### Matching a required density among crystals that contain selenium

One at a time, candidates from 10 crystals that contain selenium are calculated with LDA in SIESTA until one shows a density of 8.47 g/cm³, within 0.20 g/cm³.

For all candidates, the mean atomic mass is known beforehand. It is listed below.

```
candidate	structure	mean atomic mass (u)
Zn4TeSe2S	P3m1	72
PtSnSe4	P2_1/m	105
KTiSeO	Pmm2	45
Sb2TeSe2	R-3m	106
Ga2Te2Se	R-3m	95
Mg2SnSe2O2	Cm	51
Pb2SeS	Amm2	131
Hg6Se5S	P3m1	136
Ge8Se5S3	P2/m	67
NbSe2	CdI2 type	84
```

For crystals that contain selenium, previous results indicate that the density is mostly higher where the mean atomic mass is higher. The search uses this to select candidates.

Mg2SnSe2O2 is taken first, with a result of 4.16 g/cm³. Too low a result calls for a higher mean atomic mass. The choice falls on Pb2SeS, whose mean atomic mass is 131 u, and it gives 8.46 g/cm³. This crystal is therefore the one sought, and the search ends.